Goal for SnBi2Te4 (I-4m2): find the strain along [001] under uniaxial stress that gives a uniaxial stress of -0.9 GPa, to within 0.1 GPa. Runs are done in CP2K at the rev-vdW-DF2 level. The available settings are -1, -0.5, +0.5 and +1 %, and no others can be run.

At +1 % the result is 0.8 GPa. So far the value is too high. Known from physics: more stretching needs more tensile stress. Next run uses -0.5 % and gives -0.4 GPa. Drawing a straight line through the two latest results points to roughly -1.12 %. At -1 %, the nearest setting, the value is -0.9 GPa. This meets the target of -0.9 GPa. Search ends.